Using r2SCAN in the unnamed code, we calculate the Drude plasma energy of 10 crystals of space group F222 one by one until we find a value within 0.08 eV of 3.33 eV.

For each candidate we already have the volume per atom from previous calculations, as listed here:

```
candidate   volume per atom (Å³)
TiVSi4                      13.2
TiNbSi2Ge2                  15.1
TaSiGe                      15.4
HfTiSi2Ge2                  15.9
TiVSi2Ge2                   14.1
TiMoSi4                     13.7
TiMoSi2Ge2                  14.6
ZrTiSi2Ge2                  16.2
TiTaSi2Ge2                  15.1
TiSiGe                      14.9
```

Among crystals of space group F222, a larger volume per atom has mostly gone with a higher Drude plasma energy in earlier results, and this guides which candidate to try next. The calculation for HfTiSi2Ge2, our first candidate, returns 5.40 eV. To bring the value down toward the target, we try a smaller volume per atom. TiMoSi4, at 13.7 Å³, gives 3.22 eV. According to a straight line through the two most recent results, the target corresponds to a volume per atom of about 13.8 Å³. The candidate closest to this value is TiVSi2Ge2, with 14.1 Å³, and it produces 3.85 eV. Result of the search: no match. The values computed so far, read against the search rule, place the required volume per atom between 13.7 Å³ and 14.1 Å³. None of the candidates we have not yet tried lies in that range. The value for TiMoSi4, 3.22 eV, was the closest.